### Finding the thickness of a film with (0001) faces that gives TaSi2 (P6_422) its target density of states near the Fermi level

This memo tracks a search: for TaSi2 (P6_422), what thickness of a film with (0001) faces brings the density of states near the Fermi level to 0.854 states/eV per atom within 0.010 states/eV per atom? Each run uses PBE in GPAW. We did not relax the structures in this step. That had already been done with PBEsol. For this study, runs are limited to 6.6, 8.7, 10.9 and 13.1 Å, with nothing in between.

At 8.7 Å, the first result is 0.765 states/eV per atom. This falls short of the target, but from one run the direction is unclear. A run at 6.6 Å gives 0.850 states/eV per atom. That is inside the tolerance, so the search stops here after two runs.